Selecting from nitrogen vacancies in crystals that contain nitrogen on the basis of defect formation energy

Which of 13 nitrogen vacancies in crystals that contain nitrogen has a defect formation energy of 1.2 eV, within 0.1 eV? The defect formation energy is calculated with PBEsol in Quantum ESPRESSO 7.5 for one candidate at a time.

The table below summarises the outward shift of the neighbours of the candidates, known from earlier calculations.

```
candidate	crystal structure	defect	mean outward shift of neighbours (Å)
Sc3ZrN4	Pm-3m	N vacancy (next to 4 Sc and 2 Zr), cell of 31 atoms	0.077
ZrTiN2	R-3m	N vacancy (next to 6 Zr), cell of 31 atoms	0.041
Si2GeN4	Pm	N vacancy (site 8 of 8), cell of 27 atoms	-0.061
ScN	I4/mmm	N vacancy, +1.6% biaxial strain in the (001) plane, cell of 31 atoms	0.081
Al2InN3	P3m1	N vacancy (site 3 of 6), cell of 35 atoms	-0.115
ScTiN2	R-3m	N vacancy, cell of 27 atoms	0.086
Zr3Hf2NbN6	P2/m	N vacancy (next to 2 Hf, 2 Nb and 2 Zr), cell of 23 atoms	0.037
Zr2Hf3N5	Immm	N vacancy (site 2 of 3), cell of 29 atoms	0.041
Y3AlN4	P-43m	N vacancy, cell of 31 atoms	0.231
Ge3N4	P6_3/m	N vacancy (site 1 of 2), cell of 27 atoms	-0.107
Al2InPN2	P3m1	N vacancy (next to 3 Al and 1 In), cell of 23 atoms	0.054
Ti3InN4	Pm-3m	N vacancy (next to 2 In and 4 Ti), cell of 31 atoms	-0.072
Ga2PN	P3m1	N vacancy, cell of 35 atoms	-0.087
```

Since earlier results for nitrogen vacancies in crystals that contain nitrogen show a larger outward shift of the neighbours mostly going with a higher defect formation energy, the candidates are chosen accordingly.

1. The search starts with the N vacancy in Al2InN3, which gives 0.7 eV.
2. Too low a result calls for a larger outward shift of the neighbours, and the N vacancy in Ti3InN4, with -0.072 Å, gives 1.2 eV.

Since this is within the tolerance of the target value, this crystal is the one that was looked for, found after two runs.